## Density of PtRuSiGe (P2_1) as a function of biaxial strain in the (010) plane

For PtRuSiGe (P2_1), the biaxial strain in the (010) plane is sought at which the density equals 11.591 g/cm³, within 0.008 g/cm³. Calculations with PBE, carried out in VASP 6.6.1, provide the answer. Only the settings -2.25, -1.5, -0.75 and 0 % are accessible to calculation.

A first calculation at 0 % yields 11.465 g/cm³.

The value obtained so far is too low. Since stretching a crystal usually lowers its density, the next run is made at -0.75 %, which gives 11.531 g/cm³.

A linear estimate from the last two results places the target near -1.43 %. The run is therefore made at -1.5 %, the closest setting available, and yields 11.591 g/cm³.

This result agrees with the target of 11.591 g/cm³ within the tolerance, and the search ends after three runs.